Si4GeC3 (P-43m) with the biaxial strain in the (001) plane varied to match a required mean nearest-neighbour distance

For Si4GeC3 (P-43m), the question was which biaxial strain in the (001) plane would bring the mean nearest-neighbour distance to 1.9684 Å, within 0.0010 Å. Runs with PET-MAD-S 1.6 in UPET were made to settle it. The available settings were -3, -2, -1 and 0 %, and no calculations were made between or beyond them.

We began at 0 % and obtained 1.9876 Å. The result so far was too high. Since stretching a crystal usually moves its atoms apart, the next run used −1 %, which gave 1.9778 Å. Treating the last two results as lying on a straight line gave an estimate of about −2.0 %, so the next run was made at −2 %, yielding 1.9684 Å. This was within the tolerance of the target, and the search ended after three runs.